**Tuning the minimum optical phonon frequency of FeS (P4/nmm) through the biaxial strain in the (001) plane**

Which biaxial strain in the (001) plane puts the minimum optical phonon frequency of FeS (P4/nmm) at 252.9 cm⁻¹, allowing 0.5 cm⁻¹ either way? Runs with PBE+D3(BJ) in VASP provide the answer. The calculations could be run only at -0.8, 0, +0.8 and +1.6 %.

The first run, at 0 %, gives 256.7 cm⁻¹.
The result lies above the target. A second run, at +0.8 %, is needed to find the direction. It yields 252.6 cm⁻¹.
That is within the tolerance, so the search ends here.